# Matching a required minimum direct gap within crystals that contain lanthanum

The task in this entry is to find, among 9 crystals that contain lanthanum, one whose minimum direct gap is 5.21 eV within 0.02 eV. Each candidate is calculated separately with HSE06 in the unnamed code. The structures used here had been relaxed beforehand with LDA, not with the method of the calculations themselves. I list the candidates with their mean atomic mass, which is known in advance.

\begin{tabular}{lrr}
\hline
candidate & structure & mean atomic mass (u) \\
\hline
LaAl2BiO6 & P4/mmm & 50 \\
La3LuO6 & Cm & 69 \\
LaYO3 & C2/m & 55 \\
La3YO6 & Cm & 60 \\
LaAlO3 & cubic perovskite & 43 \\
KLaZr2O6 & I-42m & 46 \\
LaLuAl2O6 & P4/mmm & 46 \\
La3ScO6 & Cm & 56 \\
La2YScO6 & Cm & 51 \\
\hline
\end{tabular}

For crystals that contain lanthanum, earlier results show that a larger minimum direct gap mostly comes with a higher mean atomic mass. This guides my choice among the candidates.

I start with La3LuO6 and obtain 5.52 eV. That is too high, so I turn to a crystal with a lower mean atomic mass: La3ScO6, whose mean atomic mass is 56 u. It gives 5.22 eV. The search is complete after two runs, since this is the crystal sought.